**A target Young's modulus sought within crystals that contain aluminium**

The question addressed here is which of 10 crystals that contain aluminium reaches a Young's modulus of 73.56 GPa, with a tolerance of 6.00 GPa. It is answered by calculating the Young's modulus with PET-OMAD-S in UPET, candidate by candidate.

For each candidate, the volume per atom is available from earlier work and appears in the table below.

```
candidate      structure  volume per atom (Å³)
Y2ScAlN4             R3m                11.973
TaVAl6              Cmmm                15.059
Al3InSb4           P-4m2                30.395
AlGa3P2N2           P3m1                15.471
AlIn5As2N4            Cm                18.244
AlGaIn2As4         P-42m                25.426
HfAlAu      half-Heusler                20.076
Li2Al2SiGe         P-4m2                17.335
AlIn5P6             P31m                24.488
VAl3              I4/mmm                14.393
```

The search is guided by earlier results for crystals that contain aluminium: in these, a larger volume per atom is mostly accompanied by a lower Young's modulus.

For the first candidate, Al3InSb4, the calculation yields 67.12 GPa.

Too low. The search turns to AlGaIn2As4, whose volume per atom of 25.426 Å³ is smaller, and finds 74.24 GPa.

With this result inside the tolerance, the crystal sought has been found after two runs.